### Setting the biaxial strain in the (001) plane so that HfTi2GeO8 (Pmm2) has the required effective hole mass

Task: determine the biaxial strain in the (001) plane for which the effective hole mass of HfTi2GeO8 (Pmm2) equals 2.22 mₑ to within 0.02 mₑ, using rVV10 calculations in the unnamed code. Calculations can only be run at the following settings: -3, -2, -1 and 0 %.

The first run, at 0 %, gives 2.04 mₑ.

Since the first run was already at an end of the range and came out too low, all remaining settings lie on one side. -1 % is next and gives 2.23 mₑ.

The result agrees with the target of 2.22 mₑ within the tolerance, so no further runs are needed.